For SnO (Pmn2_1), the aim is to find the biaxial strain in the (001) plane at which the strain normal to the plane comes to 1.8 % within 0.3 %. Calculations with r2SCAN+rVV10, carried out in VASP, settle the matter. The calculations, however, can be carried out only at the settings -2, -1, +1 and +2 %, and the answer must therefore be sought among these values.

At +2 %, the starting point, the result is -2.8 %.

It is known that a crystal that is stretched in a plane usually gets thinner across it. With the current value too low, this fixes the side on which the search must continue, and the run with -1 % returned 1.6 %. This meets the target 1.8 % within the tolerance, which concludes the search after two runs.